Selecting from films that contain scandium by their surface energy

We look for a surface energy of 1.21 J/m², to within 0.07 J/m², among 12 films that contain scandium, calculating the candidates one by one with PET-OMat-S in UPET 0.3.1. For each candidate, the mean nearest-neighbour distance is available from previous calculations and is listed below.

| candidate | crystal structure | film | mean nearest-neighbour distance (Å) |
|---|---|---|---|
| ScBC(11-20) | P6_3/mmc | 8.7 Å | 1.9045 |
| Sc2GeTe3Se(010) | Imm2 | 8.8 Å | 2.7305 |
| ScGe(001) | Cmcm | 11.2 Å | 2.6782 |
| Sc3AlN4(010) | C2/m | 6.2 Å | 1.9859 |
| ScSb(001) | rock salt | 14.7 Å | 2.9076 |
| Ba2ScAsC(11-20) | P-6m2 | 4.2 Å | 2.7325 |
| ScP(110) | rock salt | 5.6 Å | 2.6097 |
| Sc2Nb2AgAu(010) | Cm | 6.1 Å | 2.7304 |
| Sc4AlN5(100) | I4/m | 13.9 Å | 2.1083 |
| ScIn2N3(100) | Cmc2_1 | 16.0 Å | 2.1150 |
| ScNiSi(010) | Pnma | 4.0 Å | 2.3711 |
| ScInCu2(110) | Heusler | 6.8 Å | 2.7326 |

To choose the next candidate, we rely on a trend seen in earlier results for films that contain scandium: a larger mean nearest-neighbour distance mostly comes with a lower surface energy.

For the first candidate, Ba2ScAsC(11-20), the calculation gives 0.26 J/m².

That is too low, so next comes a crystal with a smaller mean nearest-neighbour distance: ScIn2N3(100), whose mean nearest-neighbour distance is 2.1150 Å. It gives 1.34 J/m².

Too high, so we move to a larger mean nearest-neighbour distance and try ScP(110) (2.6097 Å). Its result is 1.61 J/m².

The rule of thumb fails for ScP(110), whose result lies further from the target. So the mean nearest-neighbour distance is not all that counts. We continue. To bring the result down, we choose Sc2GeTe3Se(010), whose mean nearest-neighbour distance is larger at 2.7305 Å. The calculation gives 0.26 J/m².

A linear estimate from the last two results places the target near a mean nearest-neighbour distance of 2.6455 Å. The closest remaining candidate is ScGe(001), at 2.6782 Å, which gives 1.16 J/m².

This crystal meets the target of 1.21 J/m² within the tolerance, which ends the search after five runs.